We go through 9 films with (10-10) faces one at a time, computing the surface energy with PBEsol in Quantum ESPRESSO 7.5, until one lands within 0.1 J/m² of 1.0 J/m².

For each candidate, the mean nearest-neighbour distance is already known from earlier calculations. The table collects these values.

```
candidate	crystal structure	film	mean nearest-neighbour distance (Å)
ZnTe(10-10)	wurtzite	14.8 Å	2.595
VAlC2(10-10)	P6_3mc	11.4 Å	1.921
Cs3BrCl2(10-10)	P-3m1	8.6 Å	3.220
MgZn2(10-10)	P6_3/mmc	4.5 Å	2.663
FeNi(10-10)	R-3m	3.6 Å	2.381
ZrTaC2(10-10)	R-3m	5.6 Å	2.071
NiTe(10-10)	NiAs type	13.8 Å	2.586
Sc2AlGa3N6(10-10)	P31m	14.8 Å	1.929
Sn3Se2S(10-10)	P-3m1	14.4 Å	2.759
```

Within films with (10-10) faces, earlier results show that a larger mean nearest-neighbour distance mostly means a lower surface energy. The search relies on this rule for these crystals only.

We start with VAlC2(10-10) and get 1.9 J/m². The result lies above the target. Next is FeNi(10-10), whose mean nearest-neighbour distance is larger (2.381 Å), and it yields 2.7 J/m². FeNi(10-10) goes the wrong way despite its mean nearest-neighbour distance. The mean nearest-neighbour distance alone does not decide the outcome, and the search goes on. Since the value is too high, we try Sn3Se2S(10-10), which has a larger mean nearest-neighbour distance (2.759 Å). Result: 0.4 J/m². From the last two results, a straight line places the target at a mean nearest-neighbour distance of about 2.660 Å. MgZn2(10-10), with 2.663 Å, lies closest and yields 1.0 J/m². This crystal fits 1.0 J/m², so the search closes after four runs.